### The Young's modulus of crystals that contain sodium and the choice of a suitable crystal

From 9 crystals that contain sodium, a crystal is to be identified whose Young's modulus is 30.1 GPa, within 4.0 GPa. The Young's modulus is obtained one candidate at a time from MACE-MPA-0 calculations in MACE. The values of formation energy from earlier calculations are collected in the following table.

| candidate | structure | formation energy (eV/atom) |
|---|---|---|
| Na4Mg2Se3S | Fmm2 | -1.098 |
| Na2NbSbO6 | R3 | -2.155 |
| NaLi2Ga3Se3S3 | P31m | -0.782 |
| Ba2NaLiPd2H6 | P-3m1 | -0.459 |
| NaAuBrCl | R3m | -0.928 |
| NaTa2AgO6 | R3 | -2.487 |
| Na3InO2 | Pmmm | -1.044 |
| NaRu2BiO6 | P4/mmm | -1.158 |
| Cs4NaLi3Si2O8 | P1 | -2.233 |

Among crystals that contain sodium, the Young's modulus has in earlier results mostly fallen as the formation energy rises, and the search is guided accordingly. The first crystal calculated is Cs4NaLi3Si2O8, with a result of 40.6 GPa. The value is too high. Taking Na2NbSbO6 next, whose formation energy is -2.155 eV/atom and thus higher, gives 88.2 GPa. The value for Na2NbSbO6 departs from the target, contrary to expectation from the formation energy. Other factors evidently play a part. The search proceeds. As the value exceeds the target, the next candidate should have a higher formation energy. This is NaRu2BiO6, at -1.158 eV/atom, which gives 124.1 GPa. For NaRu2BiO6, the result moved in the wrong direction, which shows that the formation energy is not the sole guide. The search is continued. To lower the result, the search moves to a higher formation energy: Ba2NaLiPd2H6, with -0.459 eV/atom, gives 28.3 GPa. This crystal is therefore the one sought, and the search ends.